The band gap of crystals with the wurtzite structure: a targeted search

Among 14 crystals with the wurtzite structure, a crystal is sought whose band gap equals 2.0 eV to within 0.2 eV. Candidates are calculated one after the other with PBEsol in the unnamed plane-wave code.

The shortest interatomic distance of each candidate is known from earlier calculations and is listed below.

```
candidate  shortest distance (Å)
AlAs                        2.46
GaAs                        2.45
GaN                         1.95
CdS                         2.52
InN                         2.16
MgTe                        2.79
InSb                        2.82
BN                          1.56
BeO                         1.64
CdTe                        2.81
CuI                         2.57
AgI                         2.79
CuCl                        2.27
BeS                         2.09
```

Earlier results for crystals with the wurtzite structure show that those with a larger shortest interatomic distance mostly have a smaller band gap. This guides the choice of candidates.

Starting with BN, the calculation gives a band gap of 5.0 eV.

Since the value is too high, a candidate with a larger shortest interatomic distance follows, namely InN with 2.16 Å. The calculation gives 0.0 eV.

A straight line through the last two results puts the target at a shortest interatomic distance of about 1.92 Å. Of those left, GaN comes nearest (1.95 Å), and it gives 1.9 eV.

GaN meets the target with 1.9 eV, after three runs.